Calculations with PBE in GPAW are used to identify which of 13 crystals that contain calcium has a formation energy of -1.771 eV/atom, to within 0.090 eV/atom. They are done one candidate at a time.

The table below lists the volume per atom of every candidate, taken from earlier calculations.

| candidate | structure | volume per atom (Å³) |
|---|---|---|
| CaZrPd6Si4 | P6/mmm | 16.811 |
| CaSi2 | CdI2 type | 21.659 |
| Ca2Hg2SbAs | P4mm | 32.324 |
| Ca2ZrTiO6 | P4/mmm | 12.973 |
| SrCaCu2S4 | P4/mmm | 21.276 |
| CaV2O6 | Fm-3m | 11.683 |
| CaAl2GaAs | P3m1 | 22.432 |
| CaTi2PbO6 | Amm2 | 13.277 |
| Ca2InAgO4 | P4/mmm | 17.405 |
| Ca3BiN | Pm-3m | 23.803 |
| CaFe2As2 | I4/mmm | 16.651 |
| Ca3Ag3AsP2 | P-6 | 20.725 |
| CaHfRu2O6 | R32 | 11.232 |

In earlier results for crystals that contain calcium, the volume per atom and the formation energy mostly rise together: a larger volume per atom goes with a higher formation energy. This is used to select the next candidate. The search opens with SrCaCu2S4. Its formation energy is -1.034 eV/atom. Too high. We move to a smaller volume per atom and take CaFe2As2, whose volume per atom is 16.651 Å³. The result is -0.509 eV/atom. The result for CaFe2As2 moved away from the target, against the rule of thumb, so the volume per atom is not all that counts. The search continues. Since the value lies above the target, CaHfRu2O6 follows, with its smaller volume per atom of 11.232 Å³. It yields -1.827 eV/atom. With this value the target of -1.771 eV/atom is met within the tolerance, and this crystal is taken as the one sought.